We look for the share of Ga replaced by Al that gives GaInSb2 (C222) a volume per atom of 31.72 Å³, to within 0.01 Å³. Each run is a PBEsol calculation in VASP. Only a limited set of settings is available. It consists of 0, 33.3, 66.7 and 100 %.

First try: 33.3 %. This gives 31.67 Å³.

Too low, then. With one run, the direction is not yet clear. We try 0 % next and get 31.53 Å³.

This step made things worse. A run on the other side, at 66.7 %, gives 31.72 Å³.

It meets the tolerance. In total the search took three runs.